# Biaxial strain in the (001) plane that gives C (diamond) the wanted density

The workflow varies the biaxial strain in the (001) plane for C (diamond). It stops when the calculated density is within 0.010 g/cm³ of 3.644 g/cm³. All runs use PET-OMAD-S+D3(BJ) in UPET 0.3.1. Runs are possible only at the following settings: -2, -1, 0, +1 and +2 %.

The first run is at 0 %. It gives 3.585 g/cm³. The value so far is too low. Since stretching a crystal usually lowers its density, the next setting is taken from the side this points to. That setting is -1 %. It gives 3.646 g/cm³. The target of 3.644 g/cm³ is reached within the tolerance. The search stops after two runs.